### C (R-3m): biaxial strain in the (0001) plane required for a target density

Runs with r2SCAN+rVV10 in VASP 6.6.1 are used to locate the biaxial strain in the (0001) plane at which the density of C (R-3m) equals 2.35 g/cm³, within 0.01 g/cm³. Available settings for the runs: -3.6, -2.4, -1.2 and 0 %. No other values can be run.

Run 1, at -3.6 %, gives 2.49 g/cm³.

The value is too high. Stretching a crystal usually lowers its density, so the search moves to -1.2 %, which gives 2.35 g/cm³. That meets the target 2.35 g/cm³ within tolerance. Search stopped after two runs.